We search for the pressure that brings the Fermi velocity of ReO3 (ReO3 type) to 9.02 ×10⁵ m/s within 0.02 ×10⁵ m/s, using revPBE in FLEUR. Before these runs, PBEsol relaxes each crystal structure. The available runs cover 0, 5, 10 and 15 GPa and no settings in between.

Starting at 0 GPa, the result is 8.54 ×10⁵ m/s. The search opens at the extreme end of the range, and the result there is too low. That leaves settings on one side only. We run 5 GPa next and obtain 8.71 ×10⁵ m/s. The linear estimate from the last two runs puts the target near 14.1 GPa. We run the closest setting, 15 GPa, and get 9.02 ×10⁵ m/s. That result meets the tolerance, and the search ends after three runs.